This memo sets out a search among 12 crystals of space group Pmm2 for a density of 9.453 g/cm³ within 0.200 g/cm³, calculating one candidate at a time with PBE in VASP 6.6.1.

The mean atomic mass of each candidate is already known and is listed below.

```
candidate   mean atomic mass (u)
Co2Ni2As3P                    61
AlGaIn2N4                     48
Ti2TaVSi4                     55
Ta3NbC4                       85
TiTaGe2                       94
VGe2Sn                        79
BaCaZr2O6                     46
KYPt2Bi2                     156
NbCrW2C4                      70
YSc3In2N6                     45
Zn4Te2SeS                     78
Zr4Hf3In                     127
```

For crystals of space group Pmm2, previous results indicate that the density is mostly higher where the mean atomic mass is higher. The choice of the next candidate follows this trend.

Ti2TaVSi4 was calculated first and gives 6.154 g/cm³.

Next comes TiTaGe2, chosen for its higher mean atomic mass of 94 u because the last result was too low, and it yields 9.328 g/cm³.

That matches the target of 9.453 g/cm³, so this is the crystal being looked for.